At which strain along [001] under uniaxial stress does the transverse strain of Ni3PtSi4 (Pm) come to -0.7 %, within 0.1 %? This is determined by calculations with r2SCAN in the unnamed plane-wave code. Runs can only be made at the following settings: -2.4, -1.2, +1.2 and +2.4 %.

The first run, at -2.4 %, gives 0.8 %.
The result so far is too high, and a crystal that is stretched in one direction usually shrinks across it. On that basis the search continues with +1.2 %, which returns -0.4 %.
A straight line through the two latest points meets the target near +2.1 %, so +2.4 % is chosen. Result: -0.7 %.
That meets the target of -0.7 % within the set tolerance, so no further runs are needed.